This search targets a uniaxial stress of 5.010 GPa, within 0.500 GPa, for Ni (fcc). The variable is the strain along [111] under uniaxial stress, and r2SCAN calculations in GPAW supply each value. Only the settings -1.5, -0.75, +0.75 and +1.5 % enter the calculations, so the answer must come from among them.

The first run, at +0.75 %, gives 2.700 GPa. The value so far is too low. Since more stretching needs more tensile stress, the search moves to +1.5 %, which gives 5.273 GPa. This is within the tolerance of the target value, so the search ends.